## Matching a prescribed minimum direct gap within a set of crystals of space group P3_121

Among 8 crystals of space group P3_121, the aim is to find one with a minimum direct gap of 3.11 eV, within 0.10 eV, calculating one candidate at a time with PBEsol in VASP. The crystal structures had been relaxed beforehand with PBE. The mean atomic mass is already known for every candidate and is listed below.

| candidate | mean atomic mass (u) |
|---|---|
| AlAsO4 | 28 |
| BeF2 | 16 |
| AlPO4 | 20 |
| SiO2 | 20 |
| GeO2 | 35 |
| AlSbO4 | 35 |
| TiO2 | 27 |
| AlBiO4 | 50 |

Within crystals of space group P3_121, earlier results show that the minimum direct gap is mostly smaller where the mean atomic mass is higher. This tendency guides the selection. The first candidate is SiO2, with a minimum direct gap of 5.91 eV. Next comes GeO2, chosen for its higher mean atomic mass of 35 u because the last result was too high, and it yields 3.06 eV. This meets the target: GeO2 gives 3.06 eV, reached after two runs.